## Si2GeC (P3m1): adjusting biaxial strain in the (10-10) plane to reach a target volume per atom

Target: a volume per atom of 15.42 Å³ for Si2GeC (P3m1), with a tolerance of 0.03 Å³. The setting to vary is the biaxial strain in the (10-10) plane, and the calculations use PBE in GPAW. The settings available for the runs are -2, -1, 0, +1 and +2 %, and no others.

We start at 0 % and get 15.55 Å³.

So far the result is too high. We know that stretching a crystal usually gives it more volume, so the next run uses -2 %. It gives 15.21 Å³.

The linear estimate from the last two runs puts the target near -0.8 %. We run at -1 %, the closest setting available, and get 15.40 Å³.

That result is close enough to the target of 15.42 Å³, and we stop after three runs.